**A target minimum direct gap among crystals of space group P-3m1 that contain oxygen**

We search 11 crystals of space group P-3m1 that contain oxygen for a minimum direct gap of 3.68 eV, within 0.10 eV, running HSEsol in VASP 6.6.1 for one candidate at a time. All structures used here come from a prior relaxation with r2SCAN.

The table below gives the known mean atomic mass of every candidate.

| candidate | mean atomic mass (u) |
|---|---|
| LuYAl2O6 | 41.38 |
| LaLuAl2O6 | 46.38 |
| Y2O3 | 45.16 |
| Ba3SeO2 | 87.16 |
| YScAl2O6 | 28.38 |
| LaScAl2O6 | 33.38 |
| W2MoO9 | 50.64 |
| Sr3SeO2 | 62.30 |
| Ca3SeO2 | 38.53 |
| LaAl2BiO6 | 49.78 |
| LaYAl2O6 | 37.78 |

We choose candidates with one rule in mind: in earlier results for crystals of space group P-3m1 that contain oxygen, those with a higher mean atomic mass mostly had a smaller minimum direct gap.

For LaYAl2O6, the first crystal calculated, the minimum direct gap is 5.30 eV. That result is too high, so a crystal with a higher mean atomic mass comes next: W2MoO9, whose mean atomic mass is 50.64 u. It gives 1.48 eV. Following a straight line through the last two points, we look for a mean atomic mass near 43.23 u. That leads to LuYAl2O6 (41.38 u), with a result of 5.59 eV. From the last two results, a linear estimate places the target at a mean atomic mass of about 45.68 u. Among the candidates left, Y2O3 with 45.16 u is nearest. It gives 5.91 eV. The result for Y2O3 moved away from the target, against the rule of thumb, so the mean atomic mass is not all that counts. The search goes on. Since the result lies above the target, LaAl2BiO6 comes next, with a higher mean atomic mass of 49.78 u. Its value is 3.68 eV. The result is close enough to 3.68 eV, so we have found the crystal we were after.